Calculations with r2SCAN in the unnamed plane-wave code are used to find the share of Nb replaced by As at which the lattice parameter a of Nb (bcc) equals 3.3023 Å to within 0.0020 Å. Only the settings 0, 3.12, 6.25 and 12.5 % were available for the runs.

The first run, at 6.25 %, gives 3.2937 Å. Since the value is too low and one run alone cannot show the direction, a second run follows at 12.5 %, giving 3.2696 Å. According to a linear estimate from the last two runs, the target lies near 4.0 %. The closest available setting, 3.12 %, gives 3.2949 Å. Linear estimation from the last two runs gives about 0.4 %. Of the available settings, 0 % lies nearest, and it yields 3.3016 Å. The tolerance is satisfied at this point, which concludes the search.

For reference, every run discussed in this section is collected in the following table in chronological order.

| share replaced (%) | a (Å) |
|---|---|
| 6.25 | 3.2937 |
| 12.5 | 3.2696 |
| 3.12 | 3.2949 |
| 0 | 3.3016 |